## The product of resistivity and mean free path of crystals of two elements and a search for a target value

The question here is which of 9 crystals of two elements has a product of resistivity and mean free path of 12.587 ×10⁻¹⁶ Ω m², within 0.300 ×10⁻¹⁶ Ω m². The product of resistivity and mean free path is calculated one candidate at a time with PBEsol in VASP. The volume per atom of each candidate is already known from earlier calculations and is listed in the table below.

```
candidate            volume per atom (Å³)
Ni2Pd (P-3m1)                      11.995
ZrAs (wurtzite)                    25.974
Cu2Au (cubic Laves)                13.226
PtIr3 (Cu3Au type)                 14.306
ZnCd3 (Immm)                       20.406
PtRu2 (Immm)                       13.868
SrBi3 (Cu3Au type)                 31.043
WMo (P4/nmm)                       15.529
YRh2 (cubic Laves)                 17.166
```

For crystals of two elements, previous calculations suggest that a larger volume per atom usually goes together with a larger product of resistivity and mean free path. The search made use of this trend. The first candidate is ZrAs, and its product of resistivity and mean free path comes out as 10.569 ×10⁻¹⁶ Ω m². The result lies below the target, so SrBi3 is tried next, as its volume per atom is larger (31.043 Å³). It gives 12.576 ×10⁻¹⁶ Ω m². This result is close enough to the target of 12.587 ×10⁻¹⁶ Ω m², so the search ends with this crystal after two runs.